Finding a crystal with a given density among crystals of space group P4/mmm

Which of 8 crystals of space group P4/mmm has a density of 11.4 g/cm³, within 0.2 g/cm³? The density is calculated for one candidate at a time with PBEsol in VASP 6.6.1. The table below lists the mean atomic mass of each candidate, which is already known.

| candidate | mean atomic mass (u) |
|---|---|
| GaCo4Ni3 | 60.2 |
| PdGeO2 | 52.8 |
| AuBi3 | 206.0 |
| BaPbSe2 | 125.6 |
| Al6CoNi4Pt | 54.2 |
| BaMnPd2 | 101.3 |
| LiCdAu6 | 162.6 |
| TaMo5 | 110.1 |

Earlier results for crystals of space group P4/mmm show that those with a higher mean atomic mass mostly have a higher density. This rule guides the choice of the next candidate.

Starting with PdGeO2, we obtain 7.3 g/cm³.

This is too low, so the next candidate should have a higher mean atomic mass. We take BaPbSe2, whose mean atomic mass is 125.6 u. It gives 6.5 g/cm³.

The result for BaPbSe2 moved away from the target, against the rule of thumb. So the mean atomic mass does not decide everything. The search continues. To raise the result, we choose a higher mean atomic mass. The candidate AuBi3 (206.0 u) gives 11.4 g/cm³.

This matches the target of 11.4 g/cm³ within the tolerance, so this crystal is the one we are looking for.